## How I found the pressure for a chosen elastic constant C12 in ZnS (zinc blende)

I wanted to find the pressure at which ZnS (zinc blende) has an elastic constant C12 of 77.0 GPa, give or take 2.0 GPa, and used PBEsol in Quantum ESPRESSO to get there. Keep in mind that I can only compute at 0, 2.5, 5, 7.5 and 10 GPa.

First I tried 7.5 GPa. That gives 99.4 GPa. That is too high, and one run doesn't tell me which way to go, so I made a second run at 5 GPa. It gives 88.5 GPa.

Linearly, the last two runs point to about 2.4 GPa. I used 2.5 GPa, the nearest available setting, which comes out at 77.5 GPa. That is within the tolerance, so I stopped there.